Which of 12 films with (110) faces has a surface energy of 0.6 J/m², within 0.1 J/m²? The surface energy is calculated with PET-MAD-S 1.6+D3(BJ) in UPET, one candidate at a time. The table lists the mean nearest-neighbour distance of each candidate, as obtained in earlier calculations.

| candidate | crystal structure | film | mean nearest-neighbour distance (Å) |
|---|---|---|---|
| TiPtGe(110) | half-Heusler | 8.4 Å | 2.512 |
| CaCl2(110) | fluorite | 9.4 Å | 2.763 |
| TiO2(110) | P4_2/mnm | 12.9 Å | 1.862 |
| KCl(110) | rock salt | 11.3 Å | 3.067 |
| Na3Li3I2Cl4(110) | P2/m | 6.9 Å | 2.478 |
| LaSO(110) | Cmce | 5.4 Å | 2.145 |
| HgSe(110) | zinc blende | 4.3 Å | 2.582 |
| RbK2Cl3(110) | I4/mmm | 9.5 Å | 3.123 |
| InAlN2(110) | I-42d | 10.0 Å | 1.914 |
| CuInS2(110) | I-42d | 3.9 Å | 2.304 |
| CdS(110) | zinc blende | 12.6 Å | 2.487 |
| AlCuS2(110) | I-42d | 7.5 Å | 2.212 |

The choice is guided by earlier results for films with (110) faces: where the mean nearest-neighbour distance is larger, the surface energy is mostly lower.

1. For AlCuS2(110), the first candidate, the surface energy is 0.8 J/m².
2. The result is too high, so CuInS2(110) follows, with a larger mean nearest-neighbour distance of 2.304 Å. It yields 0.6 J/m².

With the result inside the tolerance of the target, this crystal is the one sought. The search took two runs.